At which strain along [001] under uniaxial stress does the minimum direct gap of Li3PO4 (Pmn2_1) reach 7.75 eV, within 0.01 eV? Calculations with HSE06@PBE in GPAW 26.7.0 answer this. Before these calculations, the structures were relaxed with PBE. The choice of setting is limited to 0, +0.8, +1.6 and +2.4 %.

We begin at 0 % and get 7.80 eV.

The first value was too high, and it came from an end setting. Only one direction is open. The next run uses +0.8 % and gives 7.76 eV. The value lies within the tolerance, so we stop.